The question here is at which strain along [0001] under uniaxial stress the band gap of GaIn3Se4 (P3m1) reaches 1.665 eV, within 0.008 eV. We answer it with PBE0@PBE calculations in GPAW 26.7.0. The crystal structures had been relaxed beforehand with PBE+D3(BJ). The available settings are limited to -1, -0.5, 0, +0.5 and +1 %.

The first run, at +1 %, gives 1.709 eV.

The value from the first run, made at one end of the range of settings, is too high. The remaining candidates all lie on one side of it. Taking +0.5 % next, we get 1.669 eV.

This lies within the tolerance around the target of 1.665 eV, and the search stops after two runs.